# Searching crystals that contain iron for a chosen net spin moment per atom

Task: pick out, from 11 crystals that contain iron, one with a net spin moment per atom of 1.98 μB (within 0.06 μB). The net spin moment per atom comes from r2SCAN runs in the unnamed code, one crystal per run. The geometries come from an earlier relaxation with PBEsol.

From earlier calculations we have the density of states near the Fermi level of all candidates. The table lists them.

```
candidate   structure  DOS within 0.2 eV of the Fermi level (states/eV per atom)
BiFeO3            R3c                                                       0.30
Fe2N3           P-3m1                                                       0.24
MnFeNiPt         P4mm                                                       0.57
Fe4Pt          I4/mmm                                                       0.66
SrFeTeO          Cmcm                                                       0.33
Mn3FeNiPd3       Imm2                                                       0.48
FeCo2Pt          Pmmm                                                       0.81
MnFeP2         Pmn2_1                                                       0.61
MnFe2Co2         Imm2                                                       0.90
Fe3Ag3Sb2        P4mm                                                       0.44
Fe2CoNi2       I4/mmm                                                       0.77
```

Earlier work on crystals that contain iron helps here. In those crystals, the net spin moment per atom mostly rises as the density of states near the Fermi level rises. So we pick candidates accordingly.

The first candidate is Fe2N3. Its net spin moment per atom comes out at 1.00 μB.

This is below the target. Next comes MnFeNiPt, whose density of states near the Fermi level is higher: 0.57 states/eV per atom. It gives 1.96 μB.

With 1.96 μB, MnFeNiPt is on target. We needed two runs.